# Ionisation energy among films with (001) faces

Using LDA in Quantum ESPRESSO, the ionisation energy of 10 films with (001) faces is calculated one candidate at a time until one lies within 0.100 eV of 7.661 eV.

The table below lists the band gap of each candidate from earlier calculations.

| candidate | crystal structure | film | band gap (eV) |
|---|---|---|---|
| TiO2(001) | P4_2/mnm | 4.4 Å | 1.43 |
| LaYO3(001) | C2/m | 17.2 Å | 3.58 |
| CaMoO4(001) | I4_1/a | 8.3 Å | 3.37 |
| MgO(001) | rock salt | 8.3 Å | 3.73 |
| LiF(001) | rock salt | 9.8 Å | 7.17 |
| SiGeO4(001) | P-42_1m | 11.1 Å | 1.10 |
| Sc2AlN3(001) | Cmcm | 6.5 Å | 0.64 |
| SiGe(001) | Pmma | 22.0 Å, H-capped | 0.56 |
| TaNO(001) | P2_1/c | 7.6 Å | 1.77 |
| FeS2(001) | – | 8 Å, S at the surface | 0.41 |

For films with (001) faces, earlier results indicate that the ionisation energy is mostly higher where the band gap is larger. The choice of candidates follows this. A first calculation for TaNO(001) gives 7.200 eV. This lies below the target. With its larger band gap of 3.37 eV, CaMoO4(001) is calculated next and gives 7.670 eV. The crystal matches the target value 7.661 eV within the tolerance, which ends the search.